The strain along [100] under uniaxial stress that gives SiO2 (rutile) a chosen minimum direct gap

At which strain along [100] under uniaxial stress does the minimum direct gap of SiO2 (rutile) reach 4.885 eV? A deviation of 0.008 eV is allowed. The runs use PBE in SIESTA. The settings at which a calculation may be performed are restricted to -1.6, -0.8, 0, +0.8 and +1.6 %.

Start at -0.8 %. The result is 4.826 eV. This is too low. One run does not show which way to go. So the second run is at -1.6 %. It gives 4.881 eV. The value is close enough to the target. No further runs are needed.